The task is to find a crystal among 10 crystals of space group P4/mmm whose effective electron mass is 0.23 mₑ. A deviation of 0.02 mₑ is allowed. We calculate one candidate after another with PBEsol in ABINIT.

For each candidate, the minimum direct gap is already known from previous calculations. The table collects them.

```
candidate	minimum direct gap (eV)
Sr2HfPbO6	1.246
Ba2ZrPbO6	0.783
KTi2BiO6	2.269
ZrPbSeO2	1.012
MgZrAl2O6	2.677
RbHf2GaO6	1.849
CaZrAl2O6	2.440
BaZrAl2O6	2.123
RbHf2InO6	1.636
RbHf2AlO6	2.537
```

Earlier data on crystals of space group P4/mmm help here. In these, the effective electron mass is mostly larger where the minimum direct gap is larger. This tells us which candidate to try.

First comes MgZrAl2O6. The calculated effective electron mass is 0.66 mₑ. We are above the target. Next is Sr2HfPbO6, with a smaller minimum direct gap of 1.246 eV. Its result is 0.22 mₑ. This crystal meets the tolerance. The search ends after two runs.